The aim is to find, among 8 crystals that contain aluminium, a crystal whose band gap is 1.4 eV to within 0.1 eV. Candidates were calculated one after another using HSE06 in VASP. The geometries were taken from an earlier relaxation performed with PBEsol.

The mean atomic mass is available for all candidates and is tabulated here.

```
candidate	mean atomic mass (u)
Na2AlH4ClO4 (P4/nmm)	14.7
Cs2AlInBrCl5 (I4mm)	66.5
AlGaIn2As3P (Pm)	72.8
YAl3N4 (P3m1)	28.2
Y6AlInN8 (P-42m)	49.2
ScAlBi2O6 (R-3)	58.6
Sc6AlInN8 (P-42m)	32.7
MnAlFe2 (Heusler)	48.4
```

Earlier results for crystals that contain aluminium show that those with a higher mean atomic mass mostly have a smaller band gap. This tendency guides the choice of the next candidate.

1. The value obtained for Y6AlInN8, the starting candidate, is 1.8 eV.
2. As the result exceeds the target, the search moves to a higher mean atomic mass. The next candidate, ScAlBi2O6 (58.6 u), yields 3.9 eV.
3. The result for ScAlBi2O6 does not follow the expected trend and moves away from the target. The mean atomic mass is therefore only a partial guide, and further candidates are considered. To lower the result, a candidate with a higher mean atomic mass is needed. AlGaIn2As3P, at 72.8 u, gives 1.4 eV.

This is the crystal that was looked for, and the search concludes after three runs.